## A search among films with (100) faces for a prescribed ionisation energy

Calculations with PBE0@PBE in GPAW 26.7.0 are used to identify which of 11 films with (100) faces has an ionisation energy of 6.08 eV, within 0.20 eV. The candidates are treated one at a time. The calculations were performed on structures relaxed beforehand with PBEsol.

Values of the band gap, known from earlier calculations, are tabulated below for all candidates.

```
candidate         crystal structure                    film  band gap (eV)
MgZn2Te2Se(100)                Imm2                   8.5 Å          3.567
AlBN2(100)                   Pmn2_1                   4.2 Å          4.247
ZnCl2(100)                   Pna2_1                   6.4 Å          6.703
GaPO4(100)                      I-4                   7.4 Å          5.862
Si3GeSn2(100)                 I-4m2         8.3 Å, H-capped          2.149
SnO2(100)                    rutile                  11.9 Å          3.710
HfO2(100)                  P4_2/nmc                   8.9 Å          5.623
BaPbH2Cl2(100)                    –  9 Å, Pb at the surface          3.631
SrCaO4(100)                    I422                  12.1 Å          4.741
Si2Ge2PN3O2(100)                  –  10 Å, P at the surface          3.726
SiGeO4(100)                  Pmn2_1                   7.0 Å          3.642
```

The choice is guided by earlier results for films with (100) faces, in which those with a larger band gap mostly also have a higher ionisation energy.

1. The first crystal calculated is SiGeO4(100), with the result 8.73 eV.
2. With the value too high, MgZn2Te2Se(100) is chosen next for its smaller band gap of 3.567 eV. Its result is 6.37 eV.
3. This is too high, so a crystal with a smaller band gap is taken next: Si3GeSn2(100), whose band gap is 2.149 eV. It gives 5.16 eV.

After three runs, no crystal satisfying the criterion has been found. The results obtained and the rule that directed the search indicate a band gap in the range from 2.149 eV to 3.567 eV for the wanted crystal. No candidate that has not yet been tried lies in this range. The nearest value recorded is 6.37 eV, for MgZn2Te2Se(100).